The aim is a crystal among 8 crystals of space group R3m whose maximum zone-centre phonon frequency without LO shift is 589 cm⁻¹, within 10 cm⁻¹. The maximum zone-centre phonon frequency without LO shift is obtained with PBE in Quantum ESPRESSO for one candidate after another.

For each candidate, the mean nearest-neighbour distance is known from earlier calculations:

| candidate | mean nearest-neighbour distance (Å) |
|---|---|
| GaBP2 | 2.0846 |
| AlGaSbP | 2.4660 |
| In2AsP | 2.6060 |
| LiNbO3 | 1.8988 |
| CoPdSeO | 2.0838 |
| ZnSiN2 | 1.7891 |
| KNbO3 | 2.0714 |
| NaNbO3 | 2.0255 |

Earlier data on crystals of space group R3m show that the maximum zone-centre phonon frequency without LO shift is mostly lower where the mean nearest-neighbour distance is larger. This holds for crystals of space group R3m and directs the search.

The search starts with CoPdSeO, which gives 560 cm⁻¹. With the value too low, the next candidate is NaNbO3, with a smaller mean nearest-neighbour distance (2.0255 Å). It yields 616 cm⁻¹. A straight line through the last two points suggests a mean nearest-neighbour distance of about 2.0536 Å, so KNbO3, with 2.0714 Å, is next. It gives 585 cm⁻¹. The crystal matches the target of 589 cm⁻¹. The search ends after three runs.